One by one, 13 films with (100) faces that contain tin can be calculated with MACE-MPA-0 in MACE. The question is which of them has a surface energy of 1.058 J/m², within 0.040 J/m².

Earlier calculations give the mean nearest-neighbour distance of each candidate, as listed below.

\begin{tabular}{lrrr}
\hline
candidate & crystal structure & film & mean nearest-neighbour distance (Å) \\
\hline
Cd2Sn3O8(100) & C2/m & 10.6 Å & 2.10 \\
SnSb(100) & I-4m2 & 14.9 Å & 3.02 \\
NiCu2Sn(100) & Ama2 & 8.6 Å & 2.59 \\
CuAg2Sn(100) & Pmn2\_1 & 6.9 Å & 2.83 \\
InSn2(100) & P2\_1 & 8.9 Å & 3.12 \\
GeSnO4(100) & Pmn2\_1 & 4.6 Å & 1.83 \\
PdSn(100) & Pnma & 12.3 Å & 2.71 \\
GeSn(100) & C2/m & 10.8 Å & 2.71 \\
Sr2HfSnO6(100) & I4/m & 11.5 Å & 2.14 \\
Mn2FeSn(100) & Ama2 & 6.4 Å & 2.61 \\
MgSn(100) & Pmmn & 7.1 Å & 2.91 \\
Ti2NiSn(100) & Ama2 & 4.6 Å & 2.49 \\
AuPdSn8(100) & C222 & 9.9 Å & 2.75 \\
\hline
\end{tabular}

A pattern from earlier results for films with (100) faces that contain tin helps here: those whose mean nearest-neighbour distance is larger mostly have a surface energy that is lower.

Calculated first, GeSnO4(100) yields a surface energy of 1.462 J/m². The result is too high. Aiming lower, we pick a candidate with a larger mean nearest-neighbour distance, namely Sr2HfSnO6(100) with 2.14 Å, and obtain 1.166 J/m². That is too high, so the next candidate should have a larger mean nearest-neighbour distance: Ti2NiSn(100), at 2.49 Å. It gives 1.246 J/m². The result for Ti2NiSn(100) moved away from the target, against the rule of thumb, so mean nearest-neighbour distance is not all that counts. The search continues. Since the result is too high, the search turns to PdSn(100), whose mean nearest-neighbour distance is larger at 2.71 Å. Its result is 1.073 J/m². This crystal meets the target, and the search stops here.